Which of 11 crystals that contain bismuth has a mean nearest-neighbour distance of 2.902 Å, within 0.030 Å? We answer this by calculating the mean nearest-neighbour distance of one candidate after another with SevenNet-0 in SevenNet 0.13.0.

Below, each candidate is listed with its known mean atomic mass.

| candidate | structure | mean atomic mass (u) |
|---|---|---|
| Ba2YBiO6 | Fm-3m | 66.85 |
| Au3Bi2 | P-3m1 | 201.77 |
| BaMnBiP | I4/mmm | 108.06 |
| Sr2ScBiO6 | P4/mmm | 52.52 |
| BaNaSnBiO6 | F-43m | 58.40 |
| CuBiSe2 | R3m | 107.62 |
| NbBiO4 | P-4m2 | 60.98 |
| Ga3BiO7 | R3m | 48.19 |
| NaBiSeS | Pmn2_1 | 85.75 |
| NaYBi | I4/mmm | 106.96 |
| Bi4PClO4 | C2/m | 96.63 |

Among crystals that contain bismuth, a higher mean atomic mass mostly goes with a larger mean nearest-neighbour distance, according to earlier results. The search uses this trend.

The first candidate is NbBiO4, with a calculated mean nearest-neighbour distance of 2.146 Å. Since the result falls short of the target, the next candidate has a higher mean atomic mass. This is BaMnBiP (108.06 u), which gives 2.892 Å. With a result matching 2.902 Å, this crystal is the one sought, identified after two runs.